### Required biaxial strain in the (0001) plane for a given minimum direct gap of NaLiS2 (P6_3/mmc)

Goal: find the biaxial strain in the (0001) plane that brings the minimum direct gap of NaLiS2 (P6_3/mmc) to 1.07 eV within 0.02 eV, using PBEsol calculations in VASP. For this check, calculations are possible at -3, -1.5, 0, +1.5 and +3 % only, and I cannot add intermediate settings.

The first run, at +1.5 %, gives 0.98 eV. The result lies below the target. To see which way the value moves, I made a second run at 0 %. It comes out at 0.87 eV.

A straight line through the last two runs reaches the target at about +2.7 %. The nearest available setting is +3 %, which gives 1.07 eV. That meets the target within tolerance. I ended the search after three runs.